The biaxial strain in the (0001) plane at which the in-plane stress of TaSe2 (R-3m) reaches 2.05 GPa, within 0.20 GPa, was determined from rev-vdW-DF2 calculations performed with Quantum ESPRESSO. Only the settings -1.6, -0.8, +0.8 and +1.6 % could be sampled in the calculations.

A value of −1.14 GPa resulted from the initial run at −0.8 %.

The value obtained so far was too low. Since more stretching needs more tensile stress, the search moved to +1.6 %, which gave 2.15 GPa.

At +1.6 %, the value of 2.15 GPa agrees with the target of 2.05 GPa, so no further runs were needed beyond these two runs.

Interpolation between the runs places a value of exactly 2.05 GPa at about +1.527 %.